We now ask which of 9 crystals that contain cadmium has a formation energy of −0.333 eV/atom, within 0.060 eV/atom. The formation energy is calculated with MACE-MPA-0 in MACE, one candidate at a time. For reference, we list the volume per atom of each candidate. These values come from earlier calculations.

```
candidate,volume per atom (Å³)
Zn3Cd3Te5S (Pmmm),25.37
CdHg3Te3S (Pmm2),34.38
Ga3InCd2O8 (R-3m),12.48
ZrCd2SnO6 (P4/mmm),13.74
AlCd2Cu5 (I4/mmm),14.35
CdPb3Te4 (I4/mmm),33.83
CdSn2Te2Se (P2_1/m),29.75
ZnAl3GaCdO8 (R3m),10.55
MgZnCd2O4 (P1),14.45
```

For crystals that contain cadmium, earlier results suggest a simple trend: the volume per atom and the formation energy tend to rise together, so a larger volume per atom mostly means a higher formation energy. We let this trend guide the search. For CdHg3Te3S, the first crystal we calculate, the formation energy is −0.238 eV/atom. The result is above the target. We therefore choose a candidate with a smaller volume per atom, namely CdPb3Te4 at 33.83 Å³, and obtain −0.382 eV/atom. This crystal is the one we were looking for, so the search ends here.